**Biaxial strain in the (100) plane as a control on the volume per atom of Y2GaInN4 (P-42m)**

At which biaxial strain in the (100) plane does the volume per atom of Y2GaInN4 (P-42m) come to 15.86 Å³, within 0.02 Å³? Calculations with SevenNet-0+D3(BJ) in SevenNet are used to answer this. Runs are possible at -1.5, -0.75, 0, +0.75 and +1.5 % only, so the answer has to be one of these settings.

The search begins at 0 %, with a result of 15.94 Å³.

So far the result is too high, and because stretching a crystal usually gives it more volume, the search moves to −1.5 %. There the calculation gives 15.75 Å³.

The last two runs, joined by a straight line, point to about −0.63 %. The run is made at −0.75 %, the nearest available setting, with a result of 15.85 Å³.

That result lies close enough to 15.86 Å³, so no further run is needed.